The task is to find which of 9 films that contain aluminium has a surface energy of 2.51 J/m², within 0.09 J/m². The surface energy is calculated for one candidate at a time, with PET-OMAD-S+D3(BJ) in UPET. Earlier calculations provide the mean nearest-neighbour distance for each of the candidates, which we collect in the table below.

| candidate | crystal structure | film | mean nearest-neighbour distance (Å) |
|---|---|---|---|
| AlBN2(010) | Pmc2_1 | 15.0 Å | 1.649 |
| Al2Ga3P5(11-20) | R3m | 7.7 Å | 2.320 |
| Al3In2As4P(010) | Imm2 | 4.1 Å | 2.424 |
| InAlN2(100) | Pna2_1 | 8.6 Å | 1.891 |
| Al2GaP3(100) | Imm2 | 7.7 Å | 2.322 |
| Al2AsP(11-20) | R3m | 9.9 Å | 2.355 |
| Al3Sb2P(100) | Imm2 | 10.5 Å | 2.436 |
| Sc5AlN6(100) | C2/m | 4.7 Å | 2.089 |
| Al5As2P3(11-20) | R3m | 5.9 Å | 2.352 |

Since earlier results for films that contain aluminium show that a larger mean nearest-neighbour distance mostly comes with a lower surface energy, we choose the next candidate with this in mind.

1. The first candidate is Al2Ga3P5(11-20), whose surface energy comes out at 1.22 J/m².
2. Since the result is below the target, we turn to a crystal with a smaller mean nearest-neighbour distance, namely InAlN2(100) (1.891 Å). It gives 2.13 J/m².
3. The linear estimate from the last two results is a mean nearest-neighbour distance of roughly 1.712 Å. Among those left, AlBN2(010), at 1.649 Å, is nearest, and its calculation gives 3.25 J/m².

After three runs, the search stops without finding the crystal it was meant to find. The rule behind the search and the values obtained so far place the wanted mean nearest-neighbour distance between 1.649 Å and 1.891 Å, but no remaining candidate has a mean nearest-neighbour distance in that range. Of the crystals computed, InAlN2(100) came closest, with 2.13 J/m².